**Searching crystals of space group R3m for the desired minimum direct gap**

The aim here is to find which of 13 crystals of space group R3m has a minimum direct gap of 0.856 eV within 0.200 eV, calculating the minimum direct gap with HSEsol in VASP 6.6.1 for one candidate at a time. The crystal structures used here had been relaxed beforehand with PBEsol.

The candidates are listed below together with their mean atomic mass, known in advance.

| candidate | mean atomic mass (u) |
|---|---|
| CdHgTeSe | 129.9 |
| Cd2TeS | 96.1 |
| SnPbTeSe | 133.1 |
| HfTiPb2O6 | 73.7 |
| RbGeI3 | 107.8 |
| Al3Ga4P7 | 41.2 |
| TiSnPb2O6 | 67.7 |
| CsGeBr3 | 89.1 |
| KIO3 | 42.8 |
| SrTiO3 | 36.7 |
| AlBAs2 | 46.9 |
| MgSiN2 | 20.1 |
| YInSeS | 78.7 |

Among crystals of space group R3m, a higher mean atomic mass has mostly gone along with a smaller minimum direct gap in earlier results, which served as a guide in this search. The first calculation, for CdHgTeSe, gives a minimum direct gap of 0.307 eV. The value is too low, which points to a crystal with a lower mean atomic mass, and Cd2TeS, whose mean atomic mass is 96.1 u, yields 0.783 eV. That matches 0.856 eV within the tolerance, so this crystal is the one being looked for.